# Searching among films with (111) faces for a wanted ionisation energy

This section searches 9 films with (111) faces for one with an ionisation energy of 3.656 eV. A deviation of 0.100 eV is allowed. Each candidate is calculated separately with r2SCAN in VASP 6.6.1. A relaxation with PBE was done first. The calculations here use the resulting structures.

For each candidate, the band gap is already known from earlier work. The table shows these values.

| candidate | crystal structure | film | band gap (eV) |
|---|---|---|---|
| Si3Cl(111) | – | 10 Å, H-capped, Cl at the surface | 1.2 |
| SrH2(111) | – | 10 Å, H at the surface | 2.0 |
| Si3F(111) | – | 10 Å, H-capped, F at the surface | 1.1 |
| Si(111) | diamond | 18.9 Å, H-capped | 1.1 |
| Sr3H4Cl2(111) | – | 10 Å, Cl at the surface | 2.4 |
| Cs2TeCl6(111) | Fm-3m | 18.7 Å | 3.0 |
| Ca2BrF3(111) | – | 13 Å, Br at the surface | 4.7 |
| Mg2Pb(111) | antifluorite | 8.0 Å | 0.5 |
| CaF2(111) | – | 13 Å, F at the surface | 7.5 |

We use a trend to guide the search. For films with (111) faces, earlier results link a larger band gap to a higher ionisation energy in most cases. For the first run, I chose SrH2(111). Its calculated ionisation energy is 4.385 eV. The last result is above the target. So I looked for a smaller band gap. Si(111) has a band gap of 1.1 eV and gives 4.878 eV. For Si(111), the value went further from the target. This does not fit the rule of thumb. The band gap alone does not decide the result. I continued the search. Since the value is too high, the search moves to a smaller band gap. The next candidate is Mg2Pb(111), with 0.5 eV. It gives 3.626 eV. This crystal meets the target. No further candidates need to be checked.